We look for a crystal among 15 crystals of space group F-43m whose elastic constant C12 is 76 GPa, to within 5 GPa. Each candidate is calculated in turn, using PET-OMat-S in UPET.

The volume per atom of each candidate is known from earlier calculations. The values are listed below.

| candidate | volume per atom (Å³) |
|---|---|
| HfPd5 | 16.477 |
| MnCoNi2 | 11.414 |
| GaCu2Ag | 14.241 |
| CoNi2Ru | 11.860 |
| Li2InPt | 16.232 |
| Mg2AlTl | 22.740 |
| NiCu2Sn | 13.837 |
| GaMo4Te8 | 25.454 |
| ZnNiCuAu | 13.646 |
| MgTiTlAg | 19.661 |
| Mg2AuGe | 18.944 |
| Ni2AuSn | 15.158 |
| AlAgPtRu | 15.147 |
| LaLuFe4 | 16.427 |
| Fe2CoSn | 13.305 |

Within crystals of space group F-43m, the volumes per atom and elastic constants C12 from earlier results mostly move in opposite directions. A larger volume per atom thus points to a lower elastic constant C12. This guides which candidate is tried next.

1. Candidate one is Mg2AlTl. Its calculated elastic constant C12 is 43 GPa.
2. The value is below the target. The next candidate needs a smaller volume per atom. MgTiTlAg has 19.661 Å³ and gives 65 GPa.
3. A straight line through the last two results puts the target at a volume per atom of about 18.122 Å³. Of the crystals left, Mg2AuGe comes nearest with 18.944 Å³, and it gives 74 GPa.

This crystal meets the requirement. The search ends after three runs.